Sought is the biaxial strain in the (100) plane at which TiSiO4 (P2) has an in-plane stress of 1.72 GPa (within 0.20 GPa). Calculations with PBEsol in VASP are used for this. Runs can be performed at the following settings only: -3, -1.5, +1.5 and +3 %.

The search is started at −3 %, where −1.48 GPa results. Because more stretching needs more tensile stress, a value that is too low indicates on which side the next setting should lie. The setting −1.5 % was taken and yielded −0.71 GPa. The last two runs are joined by a straight line, which meets the target at about +3.2 %. The nearest setting, +3 %, gives 1.59 GPa. Since the tolerance is satisfied, the search stops at this point, after three runs.